The task is to find the biaxial strain in the (001) plane at which the volume per atom of Ta (bcc) reaches 18.52 Å³, within 0.03 Å³. Calculations with PBE in CP2K answer it. Only -2, -1, 0, +1 and +2 % can be used. Other settings are not available for runs.

The search starts at +1 %. The result is 18.35 Å³.

The value so far is too low. It is known that stretching a crystal usually gives it more volume. The next setting is therefore +2 %. It gives 18.50 Å³.

The result meets the target of 18.52 Å³ within the tolerance. The search stops after two runs.